Sought among 15 crystals of space group P4/mmm: a mean nearest-neighbour distance of 2.5511 Å, within 0.0400 Å. Candidates are calculated one at a time with PBE in CP2K 2026.2.

Mean atomic mass, already known, for each candidate:

| candidate | mean atomic mass (u) |
|---|---|
| Ba2HfTiO6 | 59.70 |
| TaCu2Ru | 102.28 |
| Hg2TeS | 140.21 |
| Ca2VGeO6 | 29.97 |
| PdRu | 103.75 |
| Ca2TiSnO6 | 34.27 |
| YScN2 | 40.47 |
| MnFeNi6 | 57.87 |
| Sr2TaBiO6 | 66.12 |
| ZrHfCO | 74.43 |
| NbZnNi2 | 68.92 |
| Y2BiSb | 127.14 |
| Sr2TeO | 79.71 |
| Cs2PdBr4 | 98.84 |
| ZnCdCu2O4 | 46.11 |

The search is guided by earlier results for crystals of space group P4/mmm: where the mean atomic mass is higher, the mean nearest-neighbour distance is mostly larger as well. First candidate: PdRu, 2.7132 Å. The result is too high, which points to a lower mean atomic mass. The next candidate is therefore Sr2TeO, with a mean atomic mass of 79.71 u, and it gives 3.0992 Å. Against the rule of thumb, the result for Sr2TeO moved away from the target. Mean atomic mass alone does not decide it. Search continues. Being too high, this points towards a lower mean atomic mass. The candidate Ca2VGeO6, with a mean atomic mass of 29.97 u, gives 2.0510 Å. A straight line through the last two results gives a mean atomic mass of about 53.70 u. The nearest candidate left, MnFeNi6 with 57.87 u, gives 2.5117 Å. Close enough to 2.5511 Å, so this is the crystal sought.